This section looks for the pressure at which the density of NaBiO2 (P4mm) comes to 7.595 g/cm³ (to within 0.070 g/cm³). The calculations use PBE in GPAW. Runs are possible at 0, 2.5, 5 and 7.5 GPa and at no other settings.

Starting at 0 GPa, we obtain 6.493 g/cm³. The current value is too low. It is known that pressure raises the density, so the appropriate next step is 5 GPa, for which the value is 7.575 g/cm³. The value lies inside the tolerance, so the search finishes with two runs.